Suppose we need LaNi2Ge2 (Fmmm) with a lattice parameter a of 5.817 Å, within 0.007 Å. Which share of Ge replaced by Si achieves this? Calculations with PET-OMat-S in UPET 0.3.1 will tell. Calculations are available only at the following settings: 0, 25, 50, 75 and 100 %.

The first run, at 50 %, gives 5.854 Å. So far the value is above the target. A second point at 100 % gives 5.796 Å. From a linear estimate based on the last two results, the target lies near 82 %. At 75 %, the closest setting, the result is 5.830 Å. Since 75 % and 100 % are neighbours and their results straddle 5.817 Å without either falling within the tolerance, no available setting fits. The best we can do is 75 %, at 5.830 Å. Drawing a straight line between the two results, the target is reached at about 85 %.